### The minimum direct gap of AlGaIn6N8 (P3m1) as a function of strain along [0001] under uniaxial stress

The question is which strain along [0001] under uniaxial stress gives AlGaIn6N8 (P3m1) a minimum direct gap of 0.423 eV, within 0.002 eV. Runs at several settings with PBEsol in VASP 6.6.1 answer it. For reference, the available settings are -4.5, -3, -1.5 and 0 %, and no others.

At −3 %, the first calculation yields 0.418 eV. This is too low. One run does not show which way to go, so a second run is made at −1.5 %. It gives 0.392 eV. The value moved away from the target. We therefore turn to −4.5 %, on the other side, which gives 0.423 eV. With this, the target of 0.423 eV is reached within the tolerance, and no further runs are needed.